The aim is the pressure at which LaSe (rock salt) has a mean nearest-neighbour distance of 3.0156 Å, within 0.0040 Å. Runs with PBE in Quantum ESPRESSO 7.5 are used to find it. The available settings are limited to 0, 1.5, 3 and 6 GPa.

The run at 1.5 GPa comes first and gives 3.0322 Å. It is known that pressure usually brings the atoms closer together. The value so far being too high, 3 GPa was chosen next and gave 3.0130 Å. The value is close enough to the target, so no further run is needed. The search took two runs. The runs, interpolated, put exactly 3.0156 Å at about 2.80 GPa.